## A search of crystals that contain tellurium for a specified Fermi velocity

From 8 crystals that contain tellurium, a crystal is to be identified whose Fermi velocity is 6.54 ×10⁵ m/s, within 0.10 ×10⁵ m/s. The Fermi velocity is obtained one candidate at a time from LAK calculations in VASP.

For each candidate, the volume per atom has already been calculated. The values are as follows.

| candidate | volume per atom (Å³) |
|---|---|
| LaTe (rock salt) | 35.9 |
| Sc2AsTe (R-3m) | 23.8 |
| CrTe (NiAs type) | 24.9 |
| BiTe (rock salt) | 36.4 |
| AlSnTe2 (P4/mmm) | 30.6 |
| CdTe (rock salt) | 30.2 |
| AlAuTe2 (P-3m1) | 26.0 |
| YTe (rock salt) | 30.5 |

Among crystals that contain tellurium, a larger volume per atom has in earlier results mostly gone with a higher Fermi velocity, and the search is guided accordingly.

1. The search begins with CdTe. Its Fermi velocity is calculated to be 4.73 ×10⁵ m/s.
2. The result lies below the target. The next choice is therefore LaTe, whose volume per atom of 35.9 Å³ is larger. Its result is 6.59 ×10⁵ m/s.

The search is thus complete: this crystal meets the requirement within the tolerance.